## Selection of a crystal by surface energy from films that contain niobium

The aim is to find which of 11 films that contain niobium has a surface energy of 1.72 J/m², within 0.05 J/m². The surface energy is calculated with r2SCAN in VASP 6.6.1, one candidate at a time. Earlier calculations provide the mean nearest-neighbour distances below for the candidates.

| candidate | crystal structure | film | mean nearest-neighbour distance (Å) |
|---|---|---|---|
| TaNb3O8(010) | Cmmm | 3.5 Å | 1.9642 |
| TiNbAl6(010) | C2/m | 3.8 Å | 2.6458 |
| Hf2NbC3(001) | I4/mmm | 13.6 Å | 2.2193 |
| Nb2MoSi6(001) | C222 | 6.5 Å | 2.5536 |
| Nb2CrCN2(010) | Imm2 | 6.5 Å | 2.0946 |
| NbW2(10-10) | CdI2 type | 3.9 Å | 2.4970 |
| NbC(001) | rock salt | 11.1 Å | 2.1842 |
| HfNbNO3(100) | P2_1 | 5.0 Å | 1.9469 |
| NbAlNi2(110) | Heusler | 6.3 Å | 2.4937 |
| Ti2NbN3(001) | I4/mmm | 12.8 Å | 2.0866 |
| Ta2NbP3(10-10) | P-62m | 19.7 Å | 2.5116 |

In films that contain niobium, earlier results link a larger mean nearest-neighbour distance mostly to a higher surface energy. This trend guides which candidate comes next.

The surface energy of Ta2NbP3(10-10), the first candidate, comes out as 2.65 J/m². The result is too high. Next is Nb2CrCN2(010), whose mean nearest-neighbour distance is smaller (2.0946 Å), giving 1.37 J/m². Linear estimation from the last two results suggests a mean nearest-neighbour distance near 2.2086 Å. Among the remaining crystals, Hf2NbC3(001) with 2.2193 Å is closest and gives 1.84 J/m². A straight line through the last two results puts the target at a mean nearest-neighbour distance of about 2.1875 Å. Of those left, NbC(001) comes nearest (2.1842 Å) and gives 1.55 J/m². The search closes without a hit. Its rule and the data so far call for a mean nearest-neighbour distance in the range 2.1842 Å to 2.2193 Å to reach 1.72 J/m². No untried candidate lies in that range. The best result, from four runs, was 1.84 J/m² for Hf2NbC3(001).